The task is to find, among 13 crystals of space group F-43m that contain lead, a crystal with a density of 13.523 g/cm³ to within 0.200 g/cm³. Each candidate is calculated in turn with PBE in VASP.

The mean atomic mass is already known for every candidate and is listed in the table below.

\begin{tabular}{lr}
\hline
candidate & mean atomic mass (u) \\
\hline
MnCoNiPb & 94.94 \\
Li2AgPb & 82.24 \\
BaZrSnPbO6 & 65.05 \\
CaNbCrPbO6 & 48.82 \\
CrCoIrPb & 127.59 \\
PbBIF4 & 60.13 \\
SrNbCrPbO6 & 53.57 \\
K2MgPbO4 & 46.71 \\
LaNbAlPbO6 & 56.20 \\
SrTiSnPbSe6 & 93.52 \\
CaFePbBiO6 & 60.81 \\
GeSnPb8C6 & 120.06 \\
SrCrPbBiSe6 & 102.96 \\
\hline
\end{tabular}

Since earlier results for crystals of space group F-43m that contain lead show a higher mean atomic mass mostly accompanying a higher density, the search among them relied on this tendency. The search starts with MnCoNiPb, for which the density is 10.751 g/cm³. This is too low, so a crystal with a higher mean atomic mass comes next: GeSnPb8C6, whose mean atomic mass is 120.06 u. It gives 8.533 g/cm³. The result for GeSnPb8C6 runs against the rule of thumb and away from the target, indicating that the mean atomic mass does not fully determine it. The search proceeds. Since the result lies below the target, we turn to a crystal with a higher mean atomic mass, namely CrCoIrPb (127.59 u), which yields 13.554 g/cm³. Its value matches the target of 13.523 g/cm³ within the tolerance, so this crystal is the one the search was looking for.